The question is at which share of Te replaced by Se the transverse speed of sound of Cd3HgTe3S (R3m) reaches 2.192 km/s, within 0.020 km/s. It is answered by calculations with Stillinger-Weber in LAMMPS. At settings other than 0, 33.3, 66.7 and 100 %, no runs could be done.

Starting at 0 %, one obtains 1.838 km/s. Since the search began at an end of the range and the result there is too low, only one side of the range is left to examine. The calculation at 66.7 % gives 2.057 km/s. Since the result moved toward the target without reaching it, the next run is made further on, at 100 %. It yields 2.192 km/s. This result is close enough to the target of 2.192 km/s, so the search stops here, after three runs in total.